Which of these 14 crystals that contain yttrium has a formation energy of -3.6367 eV/atom, give or take 0.1000 eV/atom? We work through them one by one with optB88-vdW runs in SIESTA 5.4.2.

Each candidate's volume per atom is known from previous calculations and listed below.

```
candidate  structure  volume per atom (Å³)
YTaBr7Cl          P1                  31.5
Y6ScInN8        P2/m                  14.2
LaYO3           C2/m                  15.2
LiYH2F2          R3m                  12.7
LaY2ScO6          Cm                  13.9
Y2PN          P4/mmm                  19.0
Y2ZrPbO6         R32                  15.2
Y2CoAg        P4/mmm                  20.9
YScAl2O6       P-3m1                  11.3
LiYZn4Ge4       P4mm                  19.3
YInSi2O7          C2                  12.8
Y4PN3          Pm-3m                  16.9
YAlO3           Pnma                  10.5
Y2InN3         P-3m1                  14.2
```

Earlier results for crystals that contain yttrium show that those with a larger volume per atom mostly have a higher formation energy, which helps pick the next candidate.

1. The first run is LiYH2F2, giving -2.1970 eV/atom.
2. Since the value exceeds the target, the next candidate is YAlO3, whose volume per atom is smaller at 10.5 Å³. Its result is -3.7302 eV/atom.

That settles it: this is the crystal we were looking for.